The aim is an in-plane stress of 0.814 GPa (tolerance 0.080 GPa) for Al3Ag (C2/m), to be reached by varying the biaxial strain in the (001) plane. Calculations use SevenNet-l3i5 in SevenNet. The accessible settings are restricted to -1.6, -0.8, +0.8 and +1.6 %.

The first run, at -0.8 %, gives -0.387 GPa. +1.6 % is chosen next because the value is too low and more stretching needs more tensile stress. This run gives 0.793 GPa. This value falls inside the tolerance, which concludes the search.